## Searching among crystals of space group Cmmm for a crystal with a chosen mean nearest-neighbour distance

Among 12 crystals of space group Cmmm, one with a mean nearest-neighbour distance of 2.3358 Å within 0.0400 Å is sought. The calculations use TM in VASP 6.6.1, one candidate at a time.

Known values of mean atomic mass for the candidates are collected below.

| candidate | mean atomic mass (u) |
|---|---|
| Si3SnO8 | 27.6 |
| LuWO4 | 70.5 |
| Hg4TeSe3 | 145.9 |
| AuPd3 | 129.1 |
| TiSi3O8 | 21.7 |
| ZrTaCo4Si4 | 62.0 |
| Si3GeO8 | 23.7 |
| NiCu3 | 62.3 |
| Cu3Ag | 74.6 |
| Sr4WMoO8 | 54.2 |
| YSc2InN4 | 43.7 |
| ScWO4 | 48.8 |

Among crystals of space group Cmmm, a higher mean atomic mass has mostly gone with a larger mean nearest-neighbour distance in earlier results, and the choice here follows this.

For the first candidate, TiSi3O8, the mean nearest-neighbour distance comes out at 1.7969 Å. Too low. Next is Cu3Ag, whose mean atomic mass of 74.6 u is higher, with a result of 2.6162 Å. From the last two results, a straight line points to a mean atomic mass of about 56.5 u. Closest to that is Sr4WMoO8, with 54.2 u, which gives 2.1298 Å. Next, NiCu3 is chosen, since its mean atomic mass of 62.3 u lies nearest to the 62.8 u given by a straight line through the last two results. It gives 2.4914 Å. Joining the last two results by a straight line gives a mean atomic mass of about 58.8 u. ZrTaCo4Si4, with 62.0 u, is nearest among those left and yields 2.3316 Å. Being within the tolerance, this crystal concludes the search.